**Biaxial strain in the (0001) plane as a means of fixing the band gap of InSe (P6_3/mmc)**

The question is at which biaxial strain in the (0001) plane the band gap of InSe (P6_3/mmc) comes to 0.9 eV to within 0.1 eV. It is answered by calculations with PBE+D3(BJ) in VASP. The available settings are limited to -4.5, -3, -1.5 and 0 %, and each run uses one of these.

An initial run at 0 % returns 0.4 eV. Since the result at the extreme setting was already too low, the search continues on the one remaining side with -1.5 %, which gives 0.6 eV. Right direction, insufficient step. Next run at -3 %: 0.9 eV. The result agrees with the target of 0.9 eV to within the tolerance, so the search is complete after three runs.